Target: refractive index at 193 nm of 2.526 ± 0.030 among 12 crystals that contain selenium. Candidates are calculated one by one with HSE06 in VASP 6.6.1. Each candidate's band gap is already known from earlier calculations, as listed below.

```
candidate           band gap (eV)
MgSe (zinc blende)          3.609
Mg3ZnSe2S2 (Pm)             3.351
AlAgSe2 (I-42d)             2.324
MgCuAgSiSe4 (I-4)           1.876
AlCuSe2 (P6_3/mmc)          1.886
CuAgHgSiSe4 (I-4)           0.938
Li2AlGaSe4 (I-4)            3.625
CuBSeS (P-4)                2.587
Al3GaTe2Se2S2 (P1)          2.778
AlGaTeSeS (Cc)              2.846
AlGaAu2Se4 (I-4)            0.762
MgGe2SeS2 (I4/mmm)          0.869
```

For crystals that contain selenium, earlier results link band gap and refractive index at 193 nm: where the band gap is larger, the refractive index at 193 nm is mostly higher as well. This sets the order of the search.

First candidate: CuAgHgSiSe4, refractive index at 193 nm 2.182. The result is too low. Moving to a larger band gap, AlCuSe2 at 1.886 eV gives 2.390. A straight line through the last two results puts the target at a band gap of about 2.506 eV. Nearest remaining: CuBSeS (2.587 eV), which gives 2.384. The result for CuBSeS moved away from the target, against the rule of thumb. Band gap is not all that counts. The search continues. To bring the value up, AlGaTeSeS is chosen for its larger band gap (2.846 eV). Result: 2.518. That is within the tolerance around the target of 2.526, so this crystal is the answer. The search took four runs.